### Finding the biaxial strain in the plane normal to [111] that gives KZnF3 (cubic perovskite) a chosen shortest interatomic distance

The aim is to find the biaxial strain in the plane normal to [111] that brings the shortest interatomic distance of KZnF3 (cubic perovskite) to 2.046 Å, to within 0.001 Å. Calculations use PBE in the unnamed plane-wave code. Runs can only be done at -2.5, -2, -1.5, -1, -0.5 and 0 %.

We start at 0 % and obtain 2.064 Å. It is known that stretching a crystal usually moves its atoms apart. As the current value is too high, the search moves to −1 % and obtains 2.056 Å. Still short of the target, though in the right direction, we continue to −1.5 % and get 2.052 Å. The direction was right, so we push on to −2 %, which gives 2.049 Å. Next, a linear estimate: about −2.50 %. The nearest available setting is −2.5 %, and it gives 2.046 Å. That is close enough to the target of 2.046 Å, and the search stops here.